At which biaxial strain in the (100) plane does the minimum direct gap of HfGeSn2O8 (Pmmm) come to 1.02 eV, to within 0.01 eV? We answer this question with LDA calculations in GPAW 26.7.0. The geometries were not optimized anew: they had been relaxed beforehand with PBEsol. The search is restricted to the settings at which runs can be performed, namely -1.6, -0.8, 0, +0.8 and +1.6 %.

The calculation at -1.6 %, our starting point, gives 1.31 eV. The first run was made at the extreme setting, and the value obtained is too high. Only settings on one side remain, so 0 % is taken next. It gives 1.16 eV. A straight line through the last two runs reaches the target at about +1.49 %. The nearest available setting is +1.6 %, which gives 1.02 eV. This value is close enough to 1.02 eV, and the search is complete after three runs.

All of the runs described so far are summarised below in the order of their execution.

```
strain (%)  minimum direct gap (eV)
-1.6                           1.31
0                              1.16
1.6                            1.02
```